The aim of this numerical experiment is to find the pressure at which the density of YGa2InN4 (Pmmm) reaches 7.54 g/cm³, within 0.02 g/cm³, using PET-MAD-S 1.6 calculations in UPET 0.3.1. Within the present set of calculations, the setting can take only the values 0, 5, 10 and 15 GPa, and values in between are not accessible.

We begin at 0 GPa, where the calculation yields 7.07 g/cm³. As the current result is too low and pressure raises the density, the search continues on the side this indicates, with 5 GPa. That run gives 7.24 g/cm³. The linear estimate from the last two runs places the target at roughly 13.8 GPa, so the next run is made at 15 GPa, the nearest setting available. It gives 7.55 g/cm³. With this value inside the tolerance, the search is complete after three runs.